Which of 17 crystals of space group Aea2 has a formation energy of -2.12 eV/atom, within a tolerance of 0.07 eV/atom? To answer this, the formation energy of individual candidates is calculated in turn with PBE+U in VASP 6.6.1.

Values of the volume per atom, obtained in earlier calculations, are available for all candidates and are given below.

| candidate | volume per atom (Å³) |
|---|---|
| Li4NiCuO4 | 9.96 |
| BaLaCoO4 | 14.74 |
| Li5MnO4 | 10.00 |
| BaSrFeF6 | 17.16 |
| Sr3VCoO7 | 13.09 |
| SrV2Sb2O9 | 14.90 |
| Li5CoO4 | 9.72 |
| Cr2MoO6 | 12.64 |
| Sr3MnCrO7 | 12.64 |
| SrNb2Fe2O9 | 14.48 |
| Li4FeAgO4 | 11.08 |
| BaSrNiF6 | 16.80 |
| Sr3TaMnO7 | 14.09 |
| Ba2Tl2NiO6 | 16.85 |
| Ba3NbCoO7 | 15.55 |
| EuTa2Bi2O9 | 14.37 |
| SrCaNiF6 | 14.29 |

As earlier results for crystals of space group Aea2 show, those with a larger volume per atom mostly have a lower formation energy, and this relationship informs the order in which candidates are examined.

The calculation for Li4FeAgO4, taken first, gives -1.72 eV/atom.

Since the result exceeds the target, the next candidate is chosen with a larger volume per atom. This is Cr2MoO6, with a volume per atom of 12.64 Å³, and its calculation yields -2.07 eV/atom.

As this value is within the tolerance of the target, the search is concluded, and this crystal is the one sought.